# Adjusting the thickness of a film with (10-10) faces to set the band gap of ZnSe (wurtzite)

Using PBEsol in GPAW 26.7.0, we look for the thickness of a film with (10-10) faces that gives ZnSe (wurtzite) a band gap of 1.85 eV, within 0.03 eV. We are restricted to the settings 3.5, 6.9, 10.4 and 13.8 Å, since these are the only ones for which calculations can be run.

The search starts at 10.4 Å, where the calculation gives 1.70 eV. The result falls short of the target. One run cannot show the direction, so we try 6.9 Å as well and obtain 1.85 eV. That is within the tolerance, and the search stops here.